I wanted the pressure at which In2CdGeO6 (P-6m2) has a volume per atom of 13.3 Å³, to within 0.1 Å³. To find it, I ran PBE in VASP 6.6.1. The only settings available for runs are 0, 4, 8 and 16 GPa.

I started at 0 GPa, which gives 13.7 Å³. The result so far is too high. Since pressure lowers the volume per atom, I moved to 8 GPa, which gives 12.8 Å³. A straight line through the last two runs reaches the target at about 3.6 GPa. The nearest setting available is 4 GPa, which gives 13.2 Å³. The target of 13.3 Å³ is met within the tolerance, and the search stops.